## Search for a target maximum atomic spin moment among crystals that contain dysprosium

A crystal with a maximum atomic spin moment of 4.624 μB within 0.007 μB is sought among 9 crystals that contain dysprosium. The calculations, performed one candidate at a time, employ PBE in VASP.

Earlier calculations provide the density of states near the Fermi level for every candidate, as summarised in the following table.

| candidate | DOS within 0.2 eV of the Fermi level (states/eV per atom) |
|---|---|
| DyAgS2 (R-3m) | 1.20 |
| DyBi (CsCl type) | 4.57 |
| BaSrDySbO6 (F-43m) | 0.66 |
| DyPtBi (half-Heusler) | 2.69 |
| NaDyS2 (R-3m) | 1.18 |
| DyAl2 (cubic Laves) | 2.13 |
| LiDyS2 (R-3m) | 1.18 |
| DyBi (rock salt) | 3.72 |
| DyFe2Ge2 (I4/mmm) | 1.76 |

Among crystals that contain dysprosium, previous calculations indicate that a higher density of states near the Fermi level generally accompanies a smaller maximum atomic spin moment, and the selection is made accordingly.

The first candidate is DyAgS2, with a calculated maximum atomic spin moment of 4.691 μB. This result is too high, so a crystal with a higher density of states near the Fermi level is chosen next: DyAl2, with a density of states near the Fermi level of 2.13 states/eV per atom. It gives 4.621 μB. With this result, the desired crystal has been found after two runs in total.